Adjustment of biaxial strain in the (001) plane to reach a set volume per atom for GaP (zinc blende)

The question was at which biaxial strain in the (001) plane the volume per atom of GaP (zinc blende) would be 20.4 Å³, with a tolerance of 0.1 Å³. It was answered by runs with PBE in CP2K 2026.2. Calculations could be carried out only at -2.25, -1.5, -0.75 and 0 %.

A first calculation at 0 % yielded 21.0 Å³. The result up to this point was too high. Because stretching a crystal usually gives it more volume, the setting was changed to -0.75 %. This gave 20.8 Å³. From the last two runs, a linear estimate placed the target at roughly -2.25 %. The nearest setting available was -2.25 %, which gave 20.4 Å³. With this value inside the tolerance, the search was complete after three runs.